### A target formation energy among crystals of space group P3m1

The target is a formation energy of −2.42 eV/atom, with a tolerance of 0.03 eV/atom. We compute candidates from 14 crystals of space group P3m1 one after the other, using PBE+D3(BJ) in VASP.

Before the search starts, we list the volume per atom of each candidate from earlier calculations.

| candidate | volume per atom (Å³) |
|---|---|
| ScInO3 | 13.02 |
| NbFeS4 | 17.15 |
| Al2Ga5InS8 | 21.94 |
| Cd3Te2Se | 32.55 |
| Al3Ga5Te8 | 30.04 |
| TaSbAs2Cl2 | 22.57 |
| ZrSn3SeS7 | 22.79 |
| TiWMo2S8 | 17.52 |
| AgAuI2 | 30.35 |
| W2Mo2TeS7 | 18.09 |
| NbWTe2Se2 | 22.57 |
| Ga4SeS3 | 22.21 |
| GaSbAs2 | 27.80 |
| HfVPtSe6 | 21.39 |

The choice follows a trend seen in earlier results for crystals of space group P3m1. Those with a larger volume per atom mostly also have a higher formation energy. For ZrSn3SeS7, the first candidate, we obtain a formation energy of −0.77 eV/atom. The result lies above the target. We move to a smaller volume per atom and choose ScInO3 (13.02 Å³), which yields −2.41 eV/atom. With its value inside the tolerance around the target of −2.42 eV/atom, this crystal completes the search after two runs.